Using PET-MAD-S 1.6 in UPET, we look for the share of In replaced by Ga at which In2SbP (P-4m2) has a lattice parameter c of 6.11 Å, give or take 0.02 Å. The available settings are 0, 25, 50, 75 and 100 %. Calculations at any other setting cannot be requested.

At 75 %, the first calculation gives 5.95 Å. The result lies below the target. A second run at 50 % is needed to find the direction, and it gives 6.11 Å. This meets the target within the tolerance, and the search is complete after two runs.